Among 12 crystals of space group Pmmn, we look for one with a volume per atom of 21.5 Å³, within 0.4 Å³. We calculate candidates one by one with PBE+U in VASP. We already know the mean atomic mass of every candidate, as the table shows.

```
candidate    mean atomic mass (u)
V2InO5                         37
BaCr3O7                        37
SrCr3O7                        32
SrCr4O9                        31
EuDy3Pd4Ge4                   113
SrV3O7                         32
CaCr3O7                        28
CaV4CdO8                       35
RbNa2CoO3                      34
CsNa2FeO3                      40
EuIn3AuHg2                    156
Gd3Pd6Sb5                     123
```

Among crystals of space group Pmmn, a higher mean atomic mass mostly goes with a larger volume per atom, according to earlier results. This guides our next pick.

1. Our first choice, CaV4CdO8, yields 12.6 Å³.
2. Since the value lies below the target, we move to a higher mean atomic mass and take Gd3Pd6Sb5, at 123 u. It yields 21.5 Å³.

This crystal meets the requirement, and we end the search.